This section finds the shear strain between [001] and [010] that gives CrFePdPt (Pmm2) a mean nearest-neighbour distance of 2.6227 Å. The tolerance is 0.0010 Å. PBEsol calculations in VASP are used. The choice of setting is limited to 0, +1.12, +2.25 and +3.38 %.

At +2.25 %, the first run gives 2.6330 Å.

This lies above the target. A second setting, +1.12 %, is tried to find the direction. The result is 2.6433 Å.

A linear estimate from the last two runs puts the target near +3.4 %. We run at +3.38 %, the closest setting, and get 2.6221 Å.

This lies within the tolerance. The search stops here, after three runs.